### Selecting from crystals that contain lanthanum by mean nearest-neighbour distance

The workflow calculates the mean nearest-neighbour distance of 11 crystals that contain lanthanum, one at a time. It stops when a result lies within 0.0200 Å of 2.1916 Å. The calculations use SevenNet-0 in SevenNet. Each candidate's mean atomic mass is available before the search starts. The values are as follows.

| candidate | mean atomic mass (u) |
|---|---|
| La3Ti2AlO9 (P-3m1) | 45.6 |
| LaYIn2O6 (P4/mmm) | 55.3 |
| LaRhSi3 (I4mm) | 65.2 |
| LaTiAl2O6 (P-3m1) | 33.7 |
| CsLaAl2Ge2 (Pmm2) | 78.5 |
| LaNbSn2O6 (P4/mmm) | 56.5 |
| La2AlRuO6 (P4/mmm) | 50.2 |
| La5YO9 (R3) | 61.8 |
| LaCuS2 (P2_1/c) | 66.6 |
| LaGdCu2O4 (C2/m) | 60.9 |
| La3Sc2Al2BiO12 (P-4) | 48.1 |

Among crystals that contain lanthanum, a higher mean atomic mass mostly goes with a larger mean nearest-neighbour distance. The search uses this to choose the next candidate. The first candidate is LaGdCu2O4. Its mean nearest-neighbour distance comes out as 1.9607 Å. The value is too low. LaCuS2 is calculated next, because its mean atomic mass of 66.6 u is higher. The result is 2.4710 Å. The value exceeds the target. A crystal with a lower mean atomic mass is chosen next: La5YO9, at 61.8 u. It gives 2.3829 Å. Search outcome: no match. The wanted crystal should have a mean atomic mass between 60.9 u and 61.8 u, according to the results and the rule that guided the search. The remaining candidates all lie outside this range. Of the crystals computed, La5YO9 came closest, with 2.3829 Å.